# Screening crystals of two elements for a target mean nearest-neighbour distance

This search covers 15 crystals of two elements. It seeks a mean nearest-neighbour distance of 2.3030 Å (tolerance 0.0200 Å) and calculates it with PBEsol+D3 in SIESTA 5.4.2 for one candidate at a time. The mean atomic mass of each candidate is already known:

| candidate | structure | mean atomic mass (u) |
|---|---|---|
| GaTe | P-6m2 | 98.7 |
| CdSe | zinc blende | 95.7 |
| AgI | wurtzite | 117.4 |
| InN | wurtzite | 64.4 |
| ZnS | P6_3mc | 48.7 |
| SnS2 | P6_3mc | 60.9 |
| SiS2 | I-42d | 30.7 |
| ZnTe | P6_3mc | 96.5 |
| Lu2S3 | R-3c | 89.2 |
| CO2 | C2/c | 14.7 |
| CdF2 | fluorite | 50.1 |
| Li2S | P6_3/mmc | 15.3 |
| BeTe | wurtzite | 68.3 |
| GeS2 | I-42d | 45.6 |
| InS | C2/m | 73.4 |

The choice is guided by earlier results for crystals of two elements: where the mean atomic mass is higher, the mean nearest-neighbour distance is mostly larger as well.

The search starts with SiS2, which gives 2.1495 Å.

To bring the value up, GeS2 follows, whose mean atomic mass of 45.6 u is higher. Result: 2.2552 Å.

A linear estimate gives a mean atomic mass of about 52.3 u. The closest remaining candidate is CdF2, at 50.1 u, with 2.3317 Å.

That is too high, so a crystal with a lower mean atomic mass is next: ZnS, at 48.7 u. It gives 2.3133 Å.

The match to 2.3030 Å identifies this crystal as the one sought. Four runs were made in all.